Working out the biaxial strain in the (11-20) plane needed for a given volume per atom in Zn6Cd2Se3S5 (P3m1)

What we set out to find was the biaxial strain in the (11-20) plane that brought the volume per atom of Zn6Cd2Se3S5 (P3m1) to 23.08 Å³ within 0.02 Å³, using MACE-MPA-0 calculations in MACE. Only the settings 0, +0.5, +1 and +1.5 % are admissible for the calculations.

We opened with a run at 0 %. It returned 22.93 Å³. At this point the value was too low. We knew that stretching a crystal usually gives it more volume, so we moved to +0.5 %, which gave 23.07 Å³. That fell inside the tolerance, and we were done after two runs.